We determine the biaxial strain in the (001) plane at which the density of Li4ZrTiSi2O10 (P4mm) reaches 3.350 g/cm³ to within 0.005 g/cm³, using PBEsol calculations in Quantum ESPRESSO 7.5. No settings other than -2.4, -1.2, 0, +1.2 and +2.4 % were included in the calculations.

Starting at 0 %, we obtain 3.365 g/cm³.

The present value is too high. Because stretching a crystal usually lowers its density, the appropriate next setting is +1.2 %, and this yields 3.339 g/cm³. The target of 3.350 g/cm³ is bracketed by the neighbouring settings 0 % and +1.2 %, but both results lie outside the tolerance. The best available setting is +1.2 %, which gives 3.339 g/cm³, and a straight-line interpolation puts the target at approximately +0.7 %.